Task: find the biaxial strain in the (0001) plane that brings the maximum zone-centre phonon frequency without LO shift of Si3Ge (R3m) to 463.92 cm⁻¹ (tolerance 1.00 cm⁻¹). Method: PBE, program: VASP 6.6.1. The calculations are restricted to the settings 0, +1.5, +3 and +4.5 %.

At 0 %, the first run yields 481.98 cm⁻¹.

The first run lies at a limit of the range, and its result is too high. Only one direction is left. The run at +3 % gives 463.75 cm⁻¹.

This meets the target 463.92 cm⁻¹ within the tolerance. The search ends, having taken two runs.

The interpolated setting for exactly 463.92 cm⁻¹ is about +2.97 %.